Calculations with SevenNet-l3i5 in SevenNet tell us at which pressure the volume per atom of SnPb2O4 (P4_2/mbc) equals 16.95 Å³ within 0.09 Å³. Only the settings 0, 2, 4 and 6 GPa are available for a run, and the search stays within them.

The first run, at 0 GPa, gives 18.31 Å³.

The current result is too high. Since pressure lowers the volume per atom, the next run moves to 4 GPa, which gives 17.01 Å³.

This meets the target of 16.95 Å³ within the tolerance, after two runs in total.